### How to tune the maximum zone-centre phonon frequency without LO shift of ZrZnAgC2 (I-4m2) through the biaxial strain in the (001) plane

At which biaxial strain in the (001) plane does the maximum zone-centre phonon frequency without LO shift of ZrZnAgC2 (I-4m2) reach 649.8 cm⁻¹? We allow a tolerance of 0.6 cm⁻¹ and find the answer with PET-OMAD-S calculations in UPET 0.3.1. We cannot choose any setting we like here. The only ones we can run are -2.4, -1.6, -0.8 and 0 %.

The first run, at −2.4 %, gives 658.9 cm⁻¹. With −1.6 %, the next run gives 654.1 cm⁻¹. We chose this setting because the first run, made at one end of the range, gave a value that was too high, which leaves only the settings on one side. A linear estimate from the last two runs puts the target at about −0.88 %. The nearest setting we can use is −0.8 %, which gives 649.6 cm⁻¹. We have reached 649.8 cm⁻¹ within the tolerance, and the search ends here.